For PtSe2 (single layer), the strain along the line at right angles to a shortest lattice vector under uniaxial stress is varied until the electron affinity equals 4.540 eV within 0.005 eV. Each run uses LDA in SIESTA. For this search, runs are limited to 0, +1, +2 and +4 %.

Starting point: 0 %, with a result of 4.517 eV.

Because the starting setting lies at the edge of the range and its result is too low, the remaining settings all lie on one side. Of these, +2 % is run next and yields 4.560 eV.

Fitting a straight line to the last two results puts the target near +1.1 %. The run is made at +1 %, the nearest available setting, and gives 4.538 eV.

The value is within the tolerance. The search ends.

For reference, the runs described above are listed below in order of execution.

| strain (%) | electron affinity (eV) |
|---|---|
| 0 | 4.517 |
| 2 | 4.560 |
| 1 | 4.538 |